# Strain along [0001] under uniaxial stress and the volume per atom of NbMoN2 (P-3m1)

At which strain along [0001] under uniaxial stress does the volume per atom of NbMoN2 (P-3m1) reach 10.523 Å³, within 0.009 Å³? Calculations with PBE in VASP 6.6.1 answer this question. Only the following settings are available for the runs: 0, +1, +2 and +3 %.

At 0 %, the first run gives 10.470 Å³. So far the value is too low. Since stretching a crystal usually gives it more volume, the next setting lies on the side that corrects this, and +2 % gives 10.583 Å³. According to a straight line through the last two runs, about +0.9 % should meet the target. The run at +1 %, the closest setting, gives 10.525 Å³. With this, the search is complete after three runs.